Here we search for the pressure at which the band gap of BaO (NiAs type) equals 3.849 eV to within 0.006 eV, using TASK in GPAW 26.7.0. For the structures, we relied on a prior relaxation with HSE06. The settings we can compute are limited to 0, 4, 8, 12 and 16 GPa.

The starting point is 4 GPa, with a result of 3.835 eV. The value is too low. With a single run we cannot yet tell the direction, so the next run is at 8 GPa, which gives 3.764 eV. The direction was wrong. A run on the other side at 0 GPa gives 3.849 eV. This is close enough to the target of 3.849 eV, and the search ends after three runs.